Using G0W0@PBE in ABINIT 10.8.3, we search for the biaxial strain in the (001) plane that brings the minimum direct gap of MgS (rock salt) to 4.8 eV, accepting any result within 0.1 eV. Before these calculations, the structures had already been relaxed with PBE. The available settings are -1.5, 0, +1.5 and +3 %, and any answer must come from this list.

A first run at 0 % yields 5.1 eV. The value is above the target. With only one point we cannot yet see the direction, so the next run was at -1.5 %, giving 5.2 eV. The last step went the wrong way, so the next run is at +3 %, on the other side. It gives 4.6 eV. Taking a straight line through the last two runs, we expect the target near +1.5 %. The run at +1.5 %, the nearest setting available, gives 4.8 eV. This lies close enough to the target value of 4.8 eV, so no further runs are needed.